For ZrNiSn (half-Heusler), the aim is a volume per atom of 20.642 Å³, within 0.100 Å³, and the quantity to be varied is the share of Ni replaced by Pd. The calculations were carried out at the PBE level in the unnamed plane-wave code. Calculations are, however, available only at 0, 25, 50, 75 and 100 %, so the answer must be drawn from these settings alone.

At 100 %, the calculation yields 21.752 Å³.

75 % is taken next, because the first run, made at the outermost setting, returned a value that was too high and so left only one direction open. The value at 75 % is 21.179 Å³.

A straight line through the last two runs reaches the target at about 52 %. The nearest available setting is 50 %, which gives 20.595 Å³.

The result lies within the tolerance, so no further runs are needed.